This section determines, by PBE calculations in VASP 6.6.1, the strain along [010] under uniaxial stress that brings the band gap of HfSnS3O (Cm) to 0.406 eV within 0.005 eV. Calculations are available only at the following settings: 0, +1.2, +2.4 and +3.6 %.

Run 1: at 0 %, result 0.313 eV. An extreme setting was used first and gave a value below the target. The search is thus confined to the settings on the opposite side, of which +2.4 % is taken next. It yields 0.376 eV. A straight line through the two most recent runs puts the target at roughly +3.5 %. The next run uses +3.6 %, the closest possible setting, and yields 0.409 eV. The result lies within the tolerance, so the search ends here.